**Tuning the mean nearest-neighbour distance of TiCd2GeO6 (R3) through the biaxial strain in the (0001) plane**

At which biaxial strain in the (0001) plane does the mean nearest-neighbour distance of TiCd2GeO6 (R3) reach 1.9893 Å, within 0.0010 Å? We answer this with a series of SevenNet-0 calculations in SevenNet. Runs were possible at -2, -1, 0, +1 and +2 % and at no other settings, which limits the question to these points.

The search opens with a run at 0 %, which gives 1.9749 Å.

The value so far was too low. Because stretching a crystal usually moves its atoms apart, the next run used +2 %, which gave 1.9893 Å.

This lies within the tolerance, so the search ends here.